Finding the biaxial strain in the (0001) plane that gives Ba4Ta2O9 (P6_3/m) a chosen mean nearest-neighbour distance

For Ba4Ta2O9 (P6_3/m), the mean nearest-neighbour distance depends on the biaxial strain in the (0001) plane. The search seeks a mean nearest-neighbour distance of 2.157 Å, within 0.001 Å. The calculations use VASP with PBEsol. Calculations are available only at -2.4, -1.2, 0, +1.2 and +2.4 %.

At +2.4 %, the first result is 2.161 Å.

The result so far was too high. Since stretching a crystal usually moves its atoms apart, the next run used +1.2 %. It gave 2.157 Å.

The result lies within the tolerance. No further runs were needed.